### GaCuSeS (Cc): biaxial strain in the (001) plane required for a target mean nearest-neighbour distance

We seek the biaxial strain in the (001) plane at which the mean nearest-neighbour distance of GaCuSeS (Cc) reaches 2.3493 Å within 0.0007 Å, using calculations with PBE in VASP. Computations were restricted to -0.75, 0, +0.75 and +1.5 %.

A first run at 0 % gives 2.3449 Å.

+1.5 % is chosen next because the value is too low and stretching a crystal usually moves its atoms apart. It gives 2.3541 Å.

From a straight line through the last two results, the target lies at about +0.72 %. We run at +0.75 %, the nearest setting available, and obtain 2.3495 Å.

This is within tolerance of the target, and the search ends.